The target was a band gap of 2.119 eV, within 0.200 eV, and the candidates were 16 crystals of space group I-4. I calculated them one at a time with LDA in SIESTA. I used structures that had been relaxed beforehand with r2SCAN.

I already had the mean atomic mass for all candidates:

```
candidate,mean atomic mass (u)
MgHgPb2As4,117.37
BaSrZrSnO6,53.09
GaCuSiSe4,68.18
ZnCu2GeTe4,96.94
MgCdSi2P4,39.60
BaCaZrHfO6,54.31
ZnCu2PbSe4,89.44
NaIn2AgSe4,84.55
AlInCuAuTe4,114.09
BaCaW2O8,56.09
Ni3P,51.76
MgHgGePbAs4,100.55
Al2CdSe4,68.89
MgAg2SnSe4,84.33
AlGaCdSe4,75.00
ZnAlGaS4,41.48
```

In earlier results for crystals of space group I-4, the band gap was mostly smaller when the mean atomic mass was higher, which I used to pick the next candidate.

First I calculated ZnCu2PbSe4. Its band gap was 0.000 eV. The result was below the target, so the next candidate needed a lower mean atomic mass. I chose BaCaZrHfO6 (54.31 u), which gave 3.734 eV. The last two points, on a straight line, pointed to a mean atomic mass of about 69.50 u. Among the remaining crystals, Al2CdSe4 with 68.89 u was closest. It gave 2.007 eV. The result was within the tolerance, so the search among the crystals ended here after three runs.